The formation energy of Zr6NiGe2 (P-62m) as a function of share of Zr replaced by Ta

For Zr6NiGe2 (P-62m) I wanted the share of Zr replaced by Ta at which the formation energy reaches -0.28 eV/atom, within 0.01 eV/atom. I searched for it with PET-OMat-S calculations in UPET 0.3.1. The settings are limited to 0, 33.3, 50, 83.3 and 100 %, so any run has to use one of them.

At 33.3 %, the first run gave -0.41 eV/atom. The value is too low, and one run alone does not show the direction. A second run at 50 % gave -0.32 eV/atom.

The value moved the right way, not far enough. At 100 %, further on, I got -0.26 eV/atom. The last two runs put the target at about 83 % on a straight line. At 83.3 %, the nearest available setting, I got -0.28 eV/atom. Since this lies within the tolerance, no further runs were needed. The search took four runs in total.